Question: at which share of O replaced by N does the lattice parameter c of CuO (P4_2/mmc) reach 5.144 Å, within 0.001 Å? Calculations with SevenNet-l3i5 in SevenNet 0.13.0 answer it. The set of possible settings is fixed. It consists of 0, 6.25, 12.5 and 25 %.

At 0 %, the first run gives 5.155 Å. A value that is too high at an end setting leaves one direction open. The search takes that direction. 12.5 % gives 5.147 Å. Not far enough yet. Continuing in the same direction, the run at 25 % gives 5.144 Å. This lies within the tolerance. The search ends.

For reference, all runs are shown below in order of execution.

<table>
<tr><th>share replaced (%)</th><th>c (Å)</th></tr>
<tr><td>0</td><td>5.155</td></tr>
<tr><td>12.5</td><td>5.147</td></tr>
<tr><td>25</td><td>5.144</td></tr>
</table>